## Searching over the biaxial strain in the (001) plane for a wanted minimum direct gap in Sc2HfGeO7 (Cm)

The target for Sc2HfGeO7 (Cm) is a minimum direct gap of 5.078 eV, within 0.005 eV. The setting to find is the biaxial strain in the (001) plane, and r2SCAN calculations in VASP are used for it. The choice is limited to -1, 0, +1 and +2 %. Settings in between can't be run.

We start at 0 % and get 5.156 eV. That is too high. One run alone does not tell which way to go, so the next is at -1 %. It gives 5.182 eV. Since the last step led away from the target, the next run is at +2 %, on the opposite side. It gives 5.077 eV. Good enough. The search is finished. By interpolation between the runs, the exact target of 5.078 eV would lie at about +1.97 %.